Calculations with WC in Quantum ESPRESSO 7.5 were run for Al2GeSnO6 (R3) to find the biaxial strain in the (0001) plane giving a band gap of 1.288 eV, within 0.010 eV. The crystal structures had been relaxed beforehand with PBEsol. Only the settings -1.2, 0, +1.2 and +2.4 % were accessible to the calculations.

Starting at 0 %, the calculation returned 1.370 eV. The value was above the target. Since a single run gave no direction, we tried -1.2 % next, which gave 1.439 eV.

A linear estimate from the last two runs put the target at about +1.4 %, so we ran at +1.2 %, the closest setting available. It gave 1.292 eV. This was close enough to the target, and we stopped the search at that point.